### Which of the crystals that contain tin meets a target minimum optical phonon frequency

Among 11 crystals that contain tin, one with a minimum optical phonon frequency of 34.93 cm⁻¹ within 3.00 cm⁻¹ is the goal. We compute the minimum optical phonon frequency candidate by candidate with GFN1-xTB in tblite 0.8.0. For every candidate, the mean atomic mass is available beforehand and appears in the table below.

| candidate | structure | mean atomic mass (u) |
|---|---|---|
| Si2Ge3Sn | C222 | 65 |
| Si7Ge2Sn7 | P3m1 | 73 |
| Si3Sn5 | R3m | 85 |
| Ge7Sn | Amm2 | 78 |
| Si7GeSn2 | Imm2 | 51 |
| Si5Sn | P-3m1 | 43 |
| Si4Ge7Sn | P3m1 | 62 |
| Si4SnC5 | I-4m2 | 29 |
| Ge3Sn | P-6m2 | 84 |
| Si14GeSn | P-42m | 37 |
| Si4SnC5 | P3m1 | 29 |

Earlier results indicate that, within crystals that contain tin, the minimum optical phonon frequency is mostly lower where the mean atomic mass is higher. This trend guides the selection.

A calculation for Si7Ge2Sn7, the first candidate, yields 17.44 cm⁻¹. The value lies below the target, and Si4Ge7Sn, with a lower mean atomic mass of 62 u, comes next. The calculation yields 26.92 cm⁻¹. From the last two results, a linear estimate places the target at a mean atomic mass of about 53 u. We choose Si7GeSn2, whose mean atomic mass of 51 u is nearest, and obtain 31.47 cm⁻¹. A straight line through the last two results puts the target at a mean atomic mass of about 43 u. Of the candidates left, Si5Sn comes nearest with 43 u, and it gives 33.59 cm⁻¹. With this result, the search has found the crystal it looks for.